The pressure required for a set maximum zone-centre phonon frequency without LO shift in Sb2Te3 (R-3m)

For Sb2Te3 (R-3m), the maximum zone-centre phonon frequency without LO shift depends on the pressure. Using PBE+D3 in CP2K 2026.2, we search for the pressure that gives 161.86 cm⁻¹, within 0.90 cm⁻¹. Consider only 0, 2, 4, 6 and 8 GPa, since runs at any other setting are not possible here.

The run at 2 GPa returns 164.75 cm⁻¹. The value is above the target, and a single point gives no direction. We therefore try 6 GPa, which gives 172.74 cm⁻¹. The line through the two most recent results meets the target at roughly 0.6 GPa. Rounded to an available setting, this is 0 GPa, giving 162.31 cm⁻¹. The tolerance is satisfied, and the search is complete.